Which of 15 crystals of three elements has a volume per atom of 11.997 Å³, within 0.500 Å³, is examined here with r2SCAN in VASP, the volume per atom being calculated for one candidate at a time.

For all candidates the mean atomic mass is available beforehand, as given below.

```
candidate	mean atomic mass (u)
AgSnN (P6_3mc)	80.2
LuAlO3 (Cm)	50.0
YGaO3 (Pnma)	41.3
Rh3Pb2Se2 (R-3m)	125.9
HfMoO4 (P2_1)	56.4
ZnBe3Se4 (P-43m)	51.0
Ga3AsN4 (P3m1)	42.5
Ag5PdSn2 (Pmm2)	110.4
AgGaS2 (I4/mcm)	60.4
AgBiSe2 (R-3m)	118.7
Sc3InO6 (Pc)	34.6
Ca3SnO (Pm-3m)	51.0
Zn2SeS (P6_3mc)	60.4
TaWMo2 (P2/m)	139.2
Li2AgSn (Heusler)	60.1
```

The choice of candidates was guided by earlier results for crystals of three elements, according to which those with a higher mean atomic mass mostly show a larger volume per atom.

The first candidate is ZnBe3Se4, for which a volume per atom of 18.565 Å³ is obtained.

The result lies above the target. Accordingly, Sc3InO6, whose mean atomic mass of 34.6 u is lower, is calculated next and gives 11.650 Å³.

This crystal is therefore the one that was sought, and the search was concluded after two runs.